HSE06@PBE calculations in GPAW 26.7.0 are used to find the pressure at which Mg2IBr3 (P3m1) has a minimum direct gap of 4.09 eV, to within 0.01 eV. All geometries come from a prior relaxation with PBE+D3(BJ). Calculations can be done at 0, 1, 2 and 3 GPa only.

Starting at 0 GPa, the result is 3.97 eV. The first run used a setting at one end of the available range, and its value came out too low. Only settings on one side remain, so the next run uses 2 GPa. It gives 4.05 eV. A straight line through the last two runs reaches the target at about 3.0 GPa. Nearest available setting: 3 GPa, giving 4.09 eV. This is within the tolerance, so the search ends.